**Pressure needed for the target mean nearest-neighbour distance of Ta2O5 (C2/c)**

At which pressure does the mean nearest-neighbour distance of Ta2O5 (C2/c) come to 1.884 Å, within 0.001 Å? We answer this with PBEsol calculations in the unnamed plane-wave code. Calculations can be run at 0, 3, 6 and 9 GPa and at no other settings.

The first result, at 0 GPa, is 1.893 Å. So far the result is too high, and pressure usually brings the atoms closer together. The search therefore moves to 6 GPa, giving 1.887 Å. The last two runs, joined by a straight line, point to about 9.0 GPa. The nearest setting available is 9 GPa, which gives 1.884 Å. That lies within tolerance of the target of 1.884 Å. The search ends after three runs.

All runs described above, in the order made:

| pressure (GPa) | mean nearest-neighbour distance (Å) |
|---|---|
| 0 | 1.893 |
| 6 | 1.887 |
| 9 | 1.884 |